The task is to identify, among 10 crystals that contain ruthenium, a crystal whose degree of spin polarisation near the Fermi level equals 85.9 % within 3.0 %. Calculations are performed with r2SCAN in VASP for one candidate at a time. All calculations start from crystal structures that had been relaxed beforehand with PBEsol. To guide the search, we use the mean atomic mass, which is known for each candidate and is shown below.

```
candidate    structure  mean atomic mass (u)
Co3Pd2RuSi3       Amm2                  63.9
Co2NiRu          P-6m2                  69.4
CoRu2         P6_3/mmc                  87.0
CoRu         CsCl type                  80.0
Co6RhRu           Pmm2                  69.7
Co5Ru             C2/m                  66.0
Co3NiPtRu5        P4mm                  93.6
GaFe2Ru        Heusler                  70.6
Sr2ZrRuO6         Amm2                  46.4
CaZrRu2O6          R32                  42.9
```

Earlier results for crystals that contain ruthenium show that those with a higher mean atomic mass mostly have a lower degree of spin polarisation near the Fermi level, and this guides the choice of the next candidate. The calculation for Co5Ru, the first candidate, yields 46.9 %. Because the last result is too low, we move to Sr2ZrRuO6, whose mean atomic mass of 46.4 u is lower. The calculation yields 87.9 %. This lies within the tolerance around the target of 85.9 %, so this crystal is the one sought, found after two runs.